**Finding the biaxial strain in the (100) plane that gives ZrSnSe2S2 (Cm) the desired volume per atom**

At which biaxial strain in the (100) plane does the volume per atom of ZrSnSe2S2 (Cm) come to 24.134 Å³, within 0.060 Å³? The question was answered with PBE+D3(BJ) calculations carried out in GPAW. Runs are available at -2.4, -1.2, 0, +1.2 and +2.4 % and at no other settings, which means the setting in question can only be one of these.

The first run, at +2.4 %, gives 24.313 Å³. It is known that stretching a crystal usually gives it more volume. With the current value too high, this pointed the search toward 0 %, and the run there gave 23.751 Å³. Drawing a straight line through the two most recent points puts the target at roughly +1.6 %, and the run at +1.2 %, the nearest available setting, yields 24.028 Å³. Although 24.134 Å³ falls between the results of the adjacent settings +1.2 % and +2.4 %, neither lies within the tolerance, so the search ends without a match. The best available setting is +1.2 %, giving 24.028 Å³, and interpolating linearly between the two results gives about +1.6 %.